The task is to find the strain along [100] under uniaxial stress at which CaMgF4 (Cmmm) has a band gap of 6.572 eV, within 0.005 eV. Each trial is a PBE calculation in VASP. It should be borne in mind that the computations are limited to 0, +1.2, +2.4 and +3.6 %.

A first calculation at 0 % yields 6.670 eV. The opening run, at an extreme setting, gave too high a value. That leaves settings on a single side. Next is +1.2 %, with a result of 6.642 eV. From a linear estimate, about +4.2 % should hit the target. The closest available setting is +3.6 %, and its result is 6.574 eV. The value is now close enough to 6.572 eV, and no further runs are needed.